One at a time, 11 crystals that contain manganese are examined with PET-OMat-S in UPET 0.3.1 to find a crystal whose elastic constant C11 comes to 185 GPa, within 10 GPa.

Previous calculations have established the volume per atom of all the candidates, which are summarised in the table below.

```
candidate,structure,volume per atom (Å³)
MnZn5O6,P3m1,12.712
MnGa2Ru,P4/mmm,14.006
Mn3Pd,P-6m2,12.284
MnInGe,P4/nmm,17.806
MnAl2FePt4,R-3m,14.699
MnZnF6,Fm-3m,14.510
TiMnAl2O6,R3,9.924
MnNiGeSn,F-43m,16.529
VMnC,I-4m2,10.459
Mn3GaFe3Bi,P-6m2,13.681
MnTl2CoCl6,P-3m1,26.562
```

Among crystals that contain manganese, previous calculations indicate that a larger volume per atom usually goes with a lower elastic constant C11. This trend informs which candidate to examine next.

For TiMnAl2O6, the first crystal examined, the result is 332 GPa.

The last result lies above the target, which points to a crystal with a larger volume per atom. MnNiGeSn, at 16.529 Å³, produces 54 GPa.

A linear estimate from the last two results gives a volume per atom of about 13.417 Å³. Mn3GaFe3Bi is nearest among those left. Its volume per atom is 13.681 Å³, and it gives 117 GPa.

Linear estimation gives a volume per atom of about 10.607 Å³ for the target. Among the candidates left, VMnC lies nearest at 10.459 Å³, and its result is 380 GPa.

The target should lie near a volume per atom of 12.848 Å³, by a straight line through the last two results. MnZn5O6 has 12.712 Å³, the nearest value left. The calculation gives 180 GPa.

The result identifies this crystal as the one sought, which concludes the search.